**Search for the strain along [1-100] under uniaxial stress at which Co4Si3Ge (R3) reaches a target transverse strain**

The strain along [1-100] under uniaxial stress at which the transverse strain of Co4Si3Ge (R3) equals 0.470 % within 0.060 % is sought. Calculations are carried out with PBE in GPAW 26.7.0. The available settings are limited to -2, -1, +1 and +2 %, and no runs are possible at other values.

The search is started at +2 %, where -0.541 % is found. The value obtained so far is too low. Since a crystal that is stretched in one direction usually shrinks across it, the next run is made with +1 %, which gives -0.275 %. The last two runs are joined by a straight line, which meets the target at roughly -1.8 %. A run at -2 %, the nearest available setting, yields 0.579 %. Since the results at -2 % and +1 % bracket the target, a run at -1 % is carried out next and yields 0.285 %. A setting within the tolerance is not found. The results for the adjacent settings -2 % and -1 % lie on either side of the target of 0.470 %, each outside the tolerance. Of the two, -2 % is closer, at 0.579 %. The target is estimated to be reached at about -1.6 % by a straight line between them.